Which share of Ge replaced by Pb brings the mean nearest-neighbour distance of SnGeSiC (Cm) to 2.123 Å, within 0.002 Å? Calculations with LDA, carried out in VASP, settle this. Only the settings 0, 33.3, 66.7 and 100 % can be computed.

We begin at 0 %. The result is 2.119 Å. With the first run at the edge of the range and its value too low, one side of the range is closed. The next run is at 66.7 %. Its value is 2.158 Å. The target lies between the results at 0 % and 66.7 %. The next run is therefore at 33.3 %, between the two, and gives 2.124 Å. The result falls within the tolerance around the target. The search is complete after three runs.